## Screening crystals that contain hydrogen for a crystal with a given volume per atom

The task is to pick, from 13 crystals that contain hydrogen, a crystal with a volume per atom of 23.60 Å³ within 0.60 Å³. We calculate the volume per atom with PBE in VASP, one candidate at a time.

Below we list the mean atomic mass of all candidates, which is already known.

\begin{tabular}{lr}
\hline
candidate & mean atomic mass (u) \\
\hline
AlH (Fmmm) & 13.99 \\
Al3H8 (P-3m1) & 8.09 \\
Ti3H (ReO3 type) & 36.15 \\
BiH4 (Im-3m) & 42.60 \\
Li2H (Pmmn) & 4.96 \\
TlSnH3 (cubic perovskite) & 65.22 \\
SmBiH3 (P4/mmm) & 72.47 \\
ScHBr2 (P1) & 51.44 \\
HgPbH4 (F-43m) & 68.64 \\
SnH2 (P1) & 40.24 \\
TiH6 (Pm-3m) & 7.70 \\
CsH6 (P-31m) & 19.85 \\
Zn3BH9 (P-3m1) & 16.62 \\
\hline
\end{tabular}

For crystals that contain hydrogen, a higher mean atomic mass mostly goes with a larger volume per atom, as earlier results show. We use this to choose among the candidates.

The search opens with AlH, whose volume per atom is 13.94 Å³.

That falls short, so a crystal with a higher mean atomic mass is next. For ScHBr2, with a mean atomic mass of 51.44 u, we find 27.29 Å³.

The last two results, taken along a straight line, point to a mean atomic mass of about 41.09 u. Among those left, SnH2 with 40.24 u is nearest, and it gives 23.99 Å³.

This crystal is the one we were looking for, found after three runs.